For CaS (rock salt), the pressure is varied until the volume per atom lies within 0.10 Å³ of 22.15 Å³. The volume per atom at each setting is calculated with PET-MAD-S 1.6 in UPET. Runs are available only at 0, 1.5, 3 and 6 GPa.

We begin at 0 GPa and obtain 23.22 Å³. Because pressure lowers the volume per atom, a value that is too high calls for a move toward 1.5 GPa. That run gives 22.68 Å³. The last two results, joined by a straight line, point to about 3.0 GPa. We run the nearest available setting, 3 GPa, and obtain 22.18 Å³. The value falls inside the tolerance, and the search ends here.